Target ionisation energy: a search among films that contain cadmium

We are looking among 10 films that contain cadmium for one with an ionisation energy of 5.25 eV, give or take 0.04 eV. Candidates are calculated one by one with PBE in GPAW 26.7.0. The crystal structures had been relaxed beforehand with PBEsol.

Earlier calculations give the following band gap for each candidate.

```json
[
  {"candidate": "ZnCdO2(11-20)", "crystal structure": "–", "film": "8 Å, Cd at the surface", "band gap (eV)": 0.787},
  {"candidate": "CdHgTeSe(11-20)", "crystal structure": "P3m1", "film": "8.9 Å", "band gap (eV)": 1.099},
  {"candidate": "BeCdSeS(11-20)", "crystal structure": "R3m", "film": "3.9 Å", "band gap (eV)": 2.823},
  {"candidate": "MgZnCdO3(11-20)", "crystal structure": "P3m1", "film": "10.0 Å", "band gap (eV)": 1.173},
  {"candidate": "CdGeAsP(11-20)", "crystal structure": "R3m", "film": "8.2 Å", "band gap (eV)": 0.472},
  {"candidate": "In2CdSe4(101)", "crystal structure": "I-42m", "film": "5.2 Å", "band gap (eV)": 1.403},
  {"candidate": "Cd3Hg2Ge5N10(11-20)", "crystal structure": "–", "film": "8 Å, Hg at the surface", "band gap (eV)": 0.327},
  {"candidate": "CaCdGeP2(11-20)", "crystal structure": "P6_3mc", "film": "4.0 Å", "band gap (eV)": 0.581},
  {"candidate": "Mg2Zn5Cd3O10(11-20)", "crystal structure": "–", "film": "8 Å, Mg at the surface", "band gap (eV)": 1.194},
  {"candidate": "CdTe(10-10)", "crystal structure": "wurtzite", "film": "7.9 Å", "band gap (eV)": 1.513}
]
```

Among films that contain cadmium, those with a larger band gap mostly have a higher ionisation energy as well, judging by earlier results. That shapes which candidate we try.

The first candidate is BeCdSeS(11-20), and its ionisation energy comes out at 6.25 eV. Above target, so on to CdTe(10-10), where the band gap is smaller (1.513 eV). It gives 5.26 eV. This is the crystal we were looking for, so the search stops after two runs.